Using r2SCAN+D3(BJ) in VASP 6.6.1, we will search for the biaxial strain in the (001) plane at which the density of SiGeSn2 (Pmm2) comes to 5.108 g/cm³, allowing a deviation of 0.006 g/cm³. You cannot pick any value you like here. Runs are possible at -0.5, 0, +0.5 and +1 %, and at no other settings.

The first calculation, at +1 %, gives 5.030 g/cm³.
So far the value is too low. Since stretching a crystal usually lowers its density, the next setting should lie on the side this points to, so we try +0.5 %. It gives 5.059 g/cm³.
Next, we draw a straight line through the last two points. It meets the target near -0.34 %, so we run at -0.5 %, the closest setting, and get 5.119 g/cm³.
Now the target is bracketed by the runs at -0.5 % and +0.5 %. We choose 0 %, which lies in between, and get 5.089 g/cm³.
Neighbouring settings -0.5 % and 0 % bracket the target of 5.108 g/cm³, yet neither comes within the tolerance, so no setting works here. Of the two, -0.5 % comes closest, giving 5.119 g/cm³. Drawing a straight line between the two results, we would reach the target at about -0.32 %.

All of the runs discussed so far are collected in the following table, from first to last.

```
strain (%)  density (g/cm³)
1                     5.030
0.5                   5.059
-0.5                  5.119
0                     5.089
```